**YB2 (P6/mmm): finding the pressure that gives the wanted product of resistivity and mean free path**

The question here is which pressure brings the product of resistivity and mean free path of YB2 (P6/mmm) to 11.87 ×10⁻¹⁶ Ω m², within 0.03 ×10⁻¹⁶ Ω m². I ran BLYP in VASP to find it. The available runs cover 0, 3, 6 and 12 GPa and nothing in between.

The first run, at 0 GPa, gives 12.22 ×10⁻¹⁶ Ω m². My first run used a setting at one end of the available range, and the value came out too high. That left only the settings on one side. I ran 3 GPa next, and it gave 12.06 ×10⁻¹⁶ Ω m².

From a straight line through the last two runs I expect the target near 6.6 GPa, so I go to 6 GPa, the closest available. The result is 11.89 ×10⁻¹⁶ Ω m². That is within the tolerance, so I ended the search here after three runs.